This section describes a search among 9 films that contain molybdenum for a density of states near the Fermi level of 0.589 states/eV per atom, within a tolerance of 0.020 states/eV per atom. Each candidate was calculated in turn with r2SCAN as implemented in the unnamed plane-wave code. Below, the candidates are listed together with their mean nearest-neighbour distance from earlier calculations.

```
candidate         crystal structure                     film  mean nearest-neighbour distance (Å)
TiMo3C2N2(11-20)              P-3m1                    5.7 Å                               2.0250
W2MoSi4Ge2(100)                Fmm2                    6.9 Å                               2.5411
HfMoCN(11-20)                  P3m1                    7.4 Å                               2.1028
WMoSi3Ge(010)                  Amm2                    6.9 Å                               2.5363
RuMo(11-20)                 WC type                    6.8 Å                               2.5825
Ta5W7Mo2(100)                     –  11 Å, Mo at the surface                               2.6819
MoAs2(110)                     C2/m                    9.1 Å                               2.5309
WMo5(100)                      P2/m                    8.1 Å                               2.5729
VMoC(100)                     I-4m2                    6.2 Å                               2.0214
```

The choice is guided by earlier results for films that contain molybdenum: those with a larger mean nearest-neighbour distance mostly also have a higher density of states near the Fermi level.

We started with RuMo(11-20), which gives 1.124 states/eV per atom. Since the result is too high, we moved to a smaller mean nearest-neighbour distance and calculated TiMo3C2N2(11-20) (2.0250 Å), obtaining 0.549 states/eV per atom. A straight line through the last two results puts the target at a mean nearest-neighbour distance of about 2.0638 Å. Of the candidates left, HfMoCN(11-20) comes nearest (2.1028 Å), and it gives 0.509 states/eV per atom. With HfMoCN(11-20), the result went the wrong way, which means the mean nearest-neighbour distance is not all that counts. We nevertheless continue the search. Since the result is too low, we moved to a larger mean nearest-neighbour distance and calculated MoAs2(110) (2.5309 Å), obtaining 0.578 states/eV per atom. With this result, the crystal is identified after four runs.